For Ti2Al5W (Pmm2), the aim was to find the biaxial strain in the (001) plane at which the in-plane stress reaches 3.1 GPa, to within 0.4 GPa. The calculations were made with PBEsol in VASP 6.6.1. Runs are possible only at the following settings: -2, -1, +1 and +2 %.

I began at -1 %, which gave -1.9 GPa. It is known that more stretching needs more tensile stress. As the value was too low, the next run used +2 %, and the result was 3.1 GPa. As this is within the tolerance, no further runs were needed. The search took two runs in total.